The aim is to find the biaxial strain in the (110) plane at which AlP (zinc blende) has a mean nearest-neighbour distance of 2.356 Å, to within 0.002 Å. Runs are made with PBE in GPAW. The available settings are -3, -2, -1 and 0 %. Runs at other values are not possible.

A first calculation at 0 % gives 2.387 Å. Current value: too high. Because stretching a crystal usually moves its atoms apart, the search moves toward −2 %. Result: 2.356 Å. This is within the tolerance, so the search stops here.